A search among crystals that contain antimony for a prescribed basal-plane lattice thermal conductivity at 300 K

This study searches 13 crystals that contain antimony for a basal-plane lattice thermal conductivity at 300 K of 6 W/(m K) within 1 W/(m K). Each candidate is evaluated in turn with PET-OMat-S as implemented in UPET.

For each candidate, the Debye temperature is already available from earlier calculations and is reported below.

\begin{tabular}{lrr}
\hline
candidate & structure & elastic Debye temperature (K) \\
\hline
NaLi2LaSb2 & P-3m1 & 283.27 \\
Mg3Sb2 & P-3m1 & 214.51 \\
Ga4SbAs2P & R3m & 304.38 \\
Al2SbP & P-4m2 & 362.62 \\
AlIn2Sb2P & I-4m2 & 239.07 \\
Al4Sb3As & P3m1 & 293.88 \\
Al5SbAs3P & R3m & 372.03 \\
GaB2SbAs2 & I-4m2 & 420.14 \\
GaSb & wurtzite & 241.63 \\
Ga3InSb2As2 & P3m1 & 250.92 \\
AlGa2Sb3 & I-4m2 & 262.10 \\
In5SbAs3P & R3m & 225.94 \\
In6SbP5 & P3m1 & 256.38 \\
\hline
\end{tabular}

In the case of crystals that contain antimony, earlier work shows that a higher Debye temperature is largely associated with a higher basal-plane lattice thermal conductivity at 300 K, and the search is steered accordingly.

For the first candidate, Mg3Sb2, the calculated basal-plane lattice thermal conductivity at 300 K is 1 W/(m K).

With the value too low, a higher Debye temperature is sought, and AlIn2Sb2P (239.07 K) is selected. It returns 16 W/(m K).

From a linear estimate through the last two points, the target should lie at a Debye temperature of approximately 222.70 K. We therefore calculate In5SbAs3P (225.94 K), the nearest remaining candidate, obtaining 8 W/(m K).

The search concludes without identifying a suitable crystal. The data gathered so far, together with the search criterion, place the required Debye temperature in the range 214.51 K to 225.94 K, yet no candidate still awaiting calculation lies in this range. The nearest value, 8 W/(m K), belongs to In5SbAs3P.